Among 10 films with (110) faces that contain indium, the one sought has a surface energy of 0.43 J/m², allowing 0.03 J/m². Its surface energy is obtained candidate by candidate with r2SCAN in VASP.

Each candidate's mean nearest-neighbour distance, taken from earlier calculations, is shown in the following table.

```
candidate	crystal structure	film	mean nearest-neighbour distance (Å)
InCuTe2(110)	I-42d	4.5 Å	2.5852
Sc4InN5(110)	I4/mmm	6.8 Å	2.2136
ScInN2(110)	P4/mmm	9.1 Å	2.2321
InNi(110)	CsCl type	11.0 Å	2.6516
InCuSe2(110)	I-42d	6.1 Å	2.4129
LiIn(110)	CsCl type	18.9 Å	2.9620
YScInN3(110)	I4mm	9.4 Å	2.2548
Ga2InP3(110)	Cmc2_1	7.7 Å	2.3566
InN(110)	zinc blende	14.1 Å	2.1356
InAs(110)	zinc blende	4.3 Å	2.5889
```

Earlier results for films with (110) faces that contain indium show that those with a larger mean nearest-neighbour distance mostly have a lower surface energy. This guides the choice among the candidates. For InCuTe2(110), the first candidate, the calculation gives 0.31 J/m². With the result too low, InCuSe2(110) is chosen for its smaller mean nearest-neighbour distance of 2.4129 Å. It returns 0.40 J/m². This crystal matches the target of 0.43 J/m² and is the one that was looked for. The search ends after two runs.